# Search for a chosen density among crystals that contain niobium

A density of 10.399 g/cm³, within 0.200 g/cm³, is sought among 12 crystals that contain niobium. Candidates are calculated one after another with PET-OMat-S in UPET. For all candidates, the mean atomic mass is known in advance. The values are as follows.

\begin{tabular}{lr}
\hline
candidate & mean atomic mass (u) \\
\hline
Zr2Hf2NbN5 (I4/mmm) & 70.24 \\
NbRuCN (R3m) & 55.00 \\
NaNbO2 (P6\_3/mmc) & 36.97 \\
Ta4Nb3C7 (R3m) & 77.61 \\
ZrNbMo2N4 (P2/m) & 54.01 \\
TaNb3Mo2 (P-3m1) & 108.59 \\
Na3TaNb2O9 (P-3m1) & 38.65 \\
Zr3Nb2WN6 (Cmmm) & 60.61 \\
Nb4GeC3 (P-43m) & 60.04 \\
Ti2NbMoSi4 (Pmm2) & 49.62 \\
Nb5Si3 (P6\_3/mcm) & 68.60 \\
Nb3VSe6 (P6\_322) & 80.35 \\
\hline
\end{tabular}

Among crystals that contain niobium, a higher mean atomic mass mostly goes with a higher density, according to earlier results. The search made use of this.

The first candidate is NaNbO2. Its density is 5.350 g/cm³.

The value is too low. The search moves to a higher mean atomic mass. Nb3VSe6, with 80.35 u, gives 6.527 g/cm³.

This is too low. A crystal with a higher mean atomic mass is next. This is TaNb3Mo2, with a mean atomic mass of 108.59 u. It gives 10.392 g/cm³.

This crystal is the one sought. The search needed three runs in total.